Locating a target density within a set of crystals of two elements

We sought which of 15 crystals of two elements has a density of 14.63 g/cm³, within 0.40 g/cm³, calculating the density one candidate at a time with r2SCAN+SOC in the unnamed code.

The mean atomic mass of each candidate, which was already known, is listed in the following table.

```
candidate	structure	mean atomic mass (u)
Hf2In5	P4/mbm	133
Ti3Pd	Pm-3n	63
Zr2S	CdI2 type	72
OsB2	P6_3/mmc	71
VPt	Pmma	123
ScSb	rock salt	83
Zr4O	Pm-3m	76
V5Ru	Cmmm	59
AgC6	P6/mmm	26
AlCu3	Fm-3m	54
CaPb2	P6_3/mmc	151
Pt3Mo	I4/mmm	170
NbZn2	cubic Laves	75
RuW	Cmmm	142
MoN	WC type	55
```

In earlier results for crystals of two elements, crystals with a higher mean atomic mass mostly had a higher density as well, which guides the selection here.

Calculated first, V5Ru has a density of 7.48 g/cm³. The value lies below the target, and the next candidate, VPt, has a higher mean atomic mass of 123 u. It yields 14.61 g/cm³. This crystal is therefore the one that was looked for, and the search ends after two runs.